## A target density among crystals that contain caesium

This search looks through 12 crystals that contain caesium for a density of 2.6 g/cm³, within 0.2 g/cm³. I ran LDA calculations in VASP for one candidate after another. I list the candidates with their mean atomic mass, which was available before the search.

| candidate | mean atomic mass (u) |
|---|---|
| CsAsF6 (R-3) | 40.2 |
| CsNa5S6 (Amm2) | 36.7 |
| Cs2CoAsI (Ima2) | 105.3 |
| CsAg4Se3 (P4/mmm) | 100.2 |
| CsPbCl3 (cubic perovskite) | 89.3 |
| Cs4GeSnPb2I12 (Pm) | 133.0 |
| Cs2Zn2B2As3PO16 (P1) | 35.8 |
| CsHg4As3 (P4/mmm) | 145.0 |
| CsPbBr2Cl (P4/mmm) | 107.1 |
| CsPbBr3 (I4/mcm) | 116.0 |
| Cs2FeAsI (Ima2) | 104.7 |
| CsK2Cl3 (C2/m) | 52.9 |

Earlier results for crystals that contain caesium link the two properties: a higher mean atomic mass mostly means a higher density. I pick the candidate accordingly.

I began with CsAg4Se3, whose density I calculated as 7.1 g/cm³.

The result is above the target. Next came CsNa5S6, with a lower mean atomic mass of 36.7 u, which gave 2.6 g/cm³.

This is the crystal the search was meant to find, and no further candidates need checking.